Screening crystals that contain boron for a target Young's modulus

The goal was to identify which of 14 crystals that contain boron has a Young's modulus of 116 GPa to within 10 GPa. For this purpose, the Young's modulus was calculated with PET-MAD-S 1.6 in UPET, one candidate after another.

Earlier calculations provide the formation energy for each candidate, and these values are collected in the following table.

| candidate | structure | formation energy (eV/atom) |
|---|---|---|
| AlBP2 | P3m1 | −0.279 |
| Ti3VB4 | Pm | −0.912 |
| In4B2As3P3 | Cm | −0.135 |
| AlB5P5N | P31m | −0.358 |
| GaIn4BN6 | Cm | −0.269 |
| Al3B5As4N4 | Cm | −0.288 |
| Ga2InB2N5 | I-4m2 | −0.396 |
| In2BAsN2 | Imm2 | −0.170 |
| AlB4N5 | R3m | −1.166 |
| Ga2BP3 | P3m1 | −0.295 |
| Al5B2As5P2 | R3m | −0.337 |
| MgAl3B8 | Pmmm | −0.119 |
| Ga2InB2As5 | I-4m2 | −0.079 |
| LaB5C | P4mm | −0.425 |

Among crystals that contain boron, earlier results indicate that a higher formation energy is mostly accompanied by a lower Young's modulus. This relation was used to select the next candidate. The search started with Ga2BP3, whose Young's modulus comes out as 166 GPa. The value exceeds the target, and we therefore selected In2BAsN2, whose formation energy of −0.170 eV/atom is higher. Its calculation gives 122 GPa. The crystal thus meets the target of 116 GPa within the tolerance and is the one the search was aimed at.